The aim is to find the pressure at which WSnO5 (I4mm) has a lattice parameter c of 9.256 Å, to within 0.030 Å. Calculations use PBE in VASP. Calculations can be done at 0, 2, 4 and 8 GPa only.

The search begins at 0 GPa, which gives 9.388 Å. The last result is too high, and pressure usually shortens the lattice parameters. The next setting is 2 GPa. It yields 9.258 Å. The result meets the target of 9.256 Å within the tolerance. The search ends after two runs.